The task is to find the biaxial strain in the (001) plane that brings the volume per atom of Si3Ge5 (Cm) to 22.0 Å³, within 0.1 Å³. Each run uses LDA in VASP 6.6.1. Only the settings 0, +1, +2 and +3 % are available for this search.

The first run, at +1 %, gives 21.7 Å³. The current value is too low. It is known that stretching a crystal usually gives it more volume. This points the search to +2 %, and the run there gives 22.0 Å³. This lies within the tolerance, so the search stops here.